Goal: find the shear strain between [001] and [100] at which the band gap of La2TiGeO7 (Cmc2_1) reaches 2.579 eV, within 0.002 eV. Calculations with PBEsol in GPAW are used to answer this. We can run at 0, +1.5, +3 and +4.5 %, with nothing in between.

Starting point 0 % yields 2.584 eV. With the starting run at the edge of the range and its value too high, all remaining candidates lie on one side. Result for +3 %: 2.549 eV. Results at 0 % and +3 % fall on either side of the target, so the search moves to +1.5 %, between them, and gets 2.578 eV. That is within tolerance, so the search stops here.